I searched for the share of Pd replaced by Ni that gave CuPd2Sn (Pmmm) a lattice parameter b of 7.85 Å within 0.02 Å, calculating each setting with r2SCAN in the unnamed code. Only the settings 0, 25, 62.5, 87.5 and 100 % were available for runs, so I could not check anything in between.

My first run was at 100 %. It gave 7.42 Å. The result from the first run, made at an end setting, was too low. Because no setting existed past that end, the search could only continue in one direction, and 87.5 % gave 7.53 Å. A linear estimate from the previous two points gave about 51 %. I ran the nearest available setting, 62.5 %, which gave 7.72 Å. The last step had gone the right way but not far enough, so the next run was at 0 %, further on. It gave 7.86 Å. That was within the tolerance of the target, so the search stopped there.